Finding a crystal with a given minimum direct gap among crystals that contain niobium

The question is which of 14 crystals that contain niobium has a minimum direct gap of 2.4 eV, within 0.1 eV. The minimum direct gap is calculated for one candidate at a time, with PBEsol in VASP. The table below gives the formation energy for each candidate. These values come from earlier calculations.

| candidate | structure | formation energy (eV/atom) |
|---|---|---|
| TaNbO5 | Pm | -2.8253 |
| Li3NbTe3S | R3m | -0.7395 |
| Na2TaNbO6 | R-3 | -2.6636 |
| Ba3SrTaNbS9 | P3m1 | -1.5423 |
| Y3NbO7 | Cmcm | -3.4552 |
| LiNbS3 | Amm2 | -0.8045 |
| Ta3NbO10 | Cm | -2.8641 |
| NbRhSi | half-Heusler | -0.6747 |
| Ca2ScNbO6 | I4/m | -3.2152 |
| Ba3CaNb2O9 | P-3m1 | -3.0695 |
| NbAlSi2O8 | I-4m2 | -2.7919 |
| K2NbSbO6 | P4/mmm | -2.1438 |
| TaNbO5 | Cm | -2.8302 |
| MgNb2O6 | Pbcn | -2.8535 |

Within crystals that contain niobium, crystals with a higher formation energy mostly show a smaller minimum direct gap. This comes from earlier results. It guides which candidate we try.

1. The first crystal tried is LiNbS3. The result is 0.9 eV.
2. Since the result is too low, the next candidate has a lower formation energy. It is K2NbSbO6, whose formation energy is -2.1438 eV/atom. The calculation gives 1.3 eV.
3. The result is too low. The search moves to a lower formation energy. The next candidate is Ca2ScNbO6, at -3.2152 eV/atom. It yields 3.2 eV.
4. A straight line through the last two results puts the target at a formation energy of about -2.7641 eV/atom. Among the remaining candidates, NbAlSi2O8 comes nearest, at -2.7919 eV/atom. It gives 3.6 eV.
5. Against the rule of thumb, NbAlSi2O8 moved the value away from the target. The formation energy is therefore not the only thing that matters. The search proceeds. Since the result is too high, the next candidate has a higher formation energy. It is Na2TaNbO6, whose formation energy is -2.6636 eV/atom. The calculation gives 2.3 eV.

This value is close enough to 2.4 eV. The search is complete after five runs.